For Cd2Rh (P4/mmm), we are looking for the biaxial strain in the (001) plane that gives a mean nearest-neighbour distance of 2.7253 Å within 0.0020 Å. Each run is a PBEsol calculation in VASP 6.6.1. We can carry out the calculations at -0.8, 0, +0.8 and +1.6 %, and at no other settings.

At 0 %, the starting point, the result is 2.7106 Å.

Our current value is too low, and stretching a crystal usually moves its atoms apart. That tells us which side to search, so the next setting was +1.6 %, giving 2.7301 Å.

The target sits between the values at 0 % and +1.6 %. A run at +0.8 %, between those two, gives 2.7201 Å.

No setting meets the tolerance. The neighbours +0.8 % and +1.6 % bracket the target of 2.7253 Å, with +1.6 % nearer at 2.7301 Å. Drawing a straight line between their results, we would expect 2.7253 Å at about +1.22 %.